Which of 10 crystals that contain yttrium has a Young's modulus of 129 GPa, within 9 GPa? We calculate the Young's modulus for one candidate at a time. Each run uses PBEsol in VASP. Previous calculations provide the mean nearest-neighbour distance for all candidates. They are listed in the following table.

\begin{tabular}{lr}
\hline
candidate & mean nearest-neighbour distance (Å) \\
\hline
YSc2AlN4 (P2/m) & 2.21 \\
Y3Mg2In (P-3m1) & 3.18 \\
YFeNiSi2 (I-4m2) & 2.41 \\
Y3Mg2Sn (P-3m1) & 3.16 \\
YScAlInO6 (R3) & 1.99 \\
YSc2GaN4 (I4/mmm) & 2.18 \\
Y3CdN (Pm-3m) & 2.58 \\
CaY2Te3Se (Pm) & 2.95 \\
YScAs2 (P4/mmm) & 2.80 \\
La3YS4 (Pm-3m) & 2.86 \\
\hline
\end{tabular}

For crystals that contain yttrium, earlier results link two properties. A larger mean nearest-neighbour distance mostly comes with a lower Young's modulus. We pick candidates with this in mind.

La3YS4 is calculated first. Its Young's modulus is 115 GPa. This is too low. So we pick a crystal with a smaller mean nearest-neighbour distance: YScAs2, with 2.80 Å. It gives 135 GPa. This crystal meets the tolerance. The search ends after two runs.